Zn2CdHgS4 (P3m1): adjusting thickness of a film with (11-20) faces to reach a set minimum direct gap

Runs with HSE06@PBE in GPAW search for the thickness of a film with (11-20) faces that brings the minimum direct gap of Zn2CdHgS4 (P3m1) to 2.56 eV, within 0.04 eV. All crystals were relaxed with PBEsol first. Runs are possible only at 3.9, 5.9, 7.9 and 9.8 Å.

A first calculation at 7.9 Å returns 2.78 eV. That is too high. One run cannot show which way to go, so a second one follows at 3.9 Å. It gives 3.46 eV. Moving that way was a mistake. A run at 9.8 Å, on the other side, yields 2.56 eV. Close enough to 2.56 eV. The search stops after three runs.

Below, each run from the text above appears in sequence.

```
thickness (Å)  minimum direct gap (eV)
7.9                               2.78
3.9                               3.46
9.8                               2.56
```